The question is which biaxial strain in the (001) plane gives YNiC2 (Amm2) a density of 6.363 g/cm³, within a tolerance of 0.010 g/cm³. Each step is a calculation with LDA, carried out in GPAW 26.7.0. Runs are available at -3, -2, -1 and 0 % and at no other settings.

A first calculation at 0 % yields 6.204 g/cm³. So far the result is too low. Physics offers a guide here: stretching a crystal usually lowers its density. Following that hint, the next run uses -2 % and yields 6.362 g/cm³. With that, the target of 6.363 g/cm³ is met within the tolerance, and two runs turned out to be enough.